### Search among crystals of space group P-3m1 for a target elastic constant C12

This search looks among 14 crystals of space group P-3m1 for an elastic constant C12 of 65.9 GPa, within 7.0 GPa, calculating one candidate at a time with PBEsol in VASP. Each candidate's volume per atom, known from earlier calculations, is given in the following table.

```
candidate,volume per atom (Å³)
Rb2PtC2,25.7
K2AgBr3,30.1
CsAu3S2,28.5
Zn2CdSb2,23.4
WMoC2,10.3
Sc2C,17.6
SrMg2Si2,25.4
AlGaAg2O4,11.4
Y3Sc2InN6,13.0
ZrTaN2,11.4
Li2ZrN2,10.0
CrMoN2,8.9
Sc3C2F,12.9
Ba2MgS3,26.4
```

Guiding the choice here is a trend from earlier results for crystals of space group P-3m1, in which a larger volume per atom mostly comes with a lower elastic constant C12. Starting with Ba2MgS3, the elastic constant C12 comes out as 42.9 GPa. Too low. Next comes Zn2CdSb2, whose volume per atom is smaller at 23.4 Å³, and it gives 45.6 GPa. Since the result is too low, Sc2C is chosen for its smaller volume per atom (17.6 Å³). It gives 61.8 GPa. With the target of 65.9 GPa met within the tolerance, this crystal is the one that was looked for.